**Searching films with (100) faces that contain oxygen for a target ionisation energy**

Here the question is which of 11 films with (100) faces that contain oxygen gives an ionisation energy of 9.7 eV. A deviation of 0.3 eV is allowed. The ionisation energy is calculated candidate by candidate, using HSE06@PBE in GPAW. These calculations used fixed structures. They had been relaxed earlier with r2SCAN.

For each candidate, the band gap has already been calculated. The values are collected below.

```json
[
  {"candidate": "Sr2MgWO6(100)", "crystal structure": "I4/m", "film": "5.5 Å", "band gap (eV)": 4.6},
  {"candidate": "GeO2(100)", "crystal structure": "Pbcn", "film": "6.5 Å", "band gap (eV)": 3.7},
  {"candidate": "NaNO2(100)", "crystal structure": "Imm2", "film": "8.9 Å", "band gap (eV)": 4.2},
  {"candidate": "RbO(100)", "crystal structure": "Immm", "film": "4.2 Å", "band gap (eV)": 2.4},
  {"candidate": "CsAuO(100)", "crystal structure": "Cmcm", "film": "11.6 Å", "band gap (eV)": 2.2},
  {"candidate": "ZnSn2O3(100)", "crystal structure": "C2/m", "film": "8.9 Å", "band gap (eV)": 2.7},
  {"candidate": "GeSnO4(100)", "crystal structure": "P-42_1m", "film": "6.9 Å", "band gap (eV)": 3.4},
  {"candidate": "SiGeO4(100)", "crystal structure": "Cmmm", "film": "6.1 Å", "band gap (eV)": 5.2},
  {"candidate": "CsRbO2(100)", "crystal structure": "Imm2", "film": "10.5 Å", "band gap (eV)": 2.4},
  {"candidate": "ZrSO(100)", "crystal structure": "P4/nmm", "film": "3.6 Å", "band gap (eV)": 3.3},
  {"candidate": "Li2SO4(100)", "crystal structure": "P2_1/c", "film": "8.1 Å", "band gap (eV)": 7.6}
]
```

Earlier results cover films with (100) faces that contain oxygen. In them, the ionisation energy is mostly higher where the band gap is larger. This helps decide which candidate to try.

First comes NaNO2(100). Its result is 6.7 eV. Too low. The next candidate needs a larger band gap. That is SiGeO4(100), at 5.2 eV. Its result is 9.6 eV. That is close enough to 9.7 eV. So this crystal is the answer. It took two runs.